The task for Al2GaAs3 (Imm2) is to find the pressure that brings its lattice parameter a to 3.983 Å, within 0.005 Å, using PBEsol calculations in SIESTA 5.4.2. Runs can be done at 0, 1.5, 3, 4.5 and 6 GPa only.

At 0 GPa, the first calculation returns 4.039 Å. With the value too high and the fact that pressure usually shortens the lattice parameters, 1.5 GPa is the next setting to run. It yields 4.011 Å.

A straight line through the last two runs reaches the target near 3.0 GPa. The nearest available setting is 3 GPa, which gives 3.986 Å. This meets the tolerance. Search finished.